Sought here is the share of Ge replaced by Si at which Fe2GeSn (P-6m2) attains a mean nearest-neighbour distance of 2.445 Å, within 0.002 Å, as calculated with PBEsol in VASP. For this search, the permitted settings are 0, 33.3, 66.7 and 100 % and no others.

Starting at 66.7 %, the calculation yields 2.450 Å. With the value above the target and only one run so far, a second run at 100 % is needed. It yields 2.444 Å. That is close enough to 2.445 Å, so the search stops after two runs. By interpolation, the value of exactly 2.445 Å corresponds to about 94.5 %.